This search uses PBEsol in VASP to find the pressure at which BaSrPdO3 (Imm2) reaches a minimum direct gap of 0.679 eV within 0.007 eV. Only a fixed set of settings is available for the runs, namely 0, 3, 6 and 12 GPa.

To start, we try 6 GPa, which gives 0.695 eV. The value is above the target. With only one point we cannot yet say in which direction to move, so we try 0 GPa next and get 0.611 eV. At 0 GPa we were on one side of the target and at 6 GPa on the other. The next run, at 3 GPa, sits between the two and gives 0.658 eV. Neither 3 GPa nor 6 GPa gives a result within the tolerance, although the target of 0.679 eV lies between them and they are neighbours among the available settings. We therefore take 6 GPa as the closest, with 0.695 eV. If the result changed linearly between the two, the target would be reached at about 4.7 GPa.